# Screening crystals of space group C2/m that contain selenium for a target band gap

We search 10 crystals of space group C2/m that contain selenium for a crystal whose band gap is 0.5 eV to within 0.1 eV. Each candidate is calculated separately with PBE, using VASP.

From earlier calculations we already know the formation energy of every candidate, as the following table shows.

```
candidate   formation energy (eV/atom)
Li5TaSe5                         -1.00
ZnPtSe2                          -0.30
Ba2LaNbSe6                       -1.50
FeCo2Se4                         -0.27
Sn6SeS5                          -0.40
Ni3Se4                           -0.28
CdPb5Se2S4                       -0.53
Na2MgSnSe4                       -0.90
MgBiSbSe4                        -0.59
Li2Se3C                          -0.18
```

For crystals of space group C2/m that contain selenium, earlier results suggest that the band gap is mostly smaller where the formation energy is higher. We use this as a guide.

Starting with Sn6SeS5, we obtain 0.0 eV.

The value is too low. Li5TaSe5, whose formation energy is lower at -1.00 eV/atom, comes next and gives 0.5 eV.

The result is within the tolerance, so this is the crystal we were looking for.